### Determination of the biaxial strain in the (10-10) plane that yields a prescribed density in AlGaSbAs (R3m)

The biaxial strain in the (10-10) plane at which the density of AlGaSbAs (R3m) reaches 4.46 g/cm³, within 0.01 g/cm³, is sought here by calculations with PBE in CP2K. The settings considered here are restricted to -2, -1, 0, +1 and +2 %.

Starting at 0 %, the calculation gives 4.53 g/cm³. It is known that stretching a crystal usually lowers its density. With the current value too high, the calculation was therefore repeated at +2 %, which yielded 4.40 g/cm³. A linear estimate from the last two runs places the target near +1.1 %. The closest setting available is +1 %, and it yields 4.46 g/cm³. This lies within the tolerance, and the search was concluded after three runs.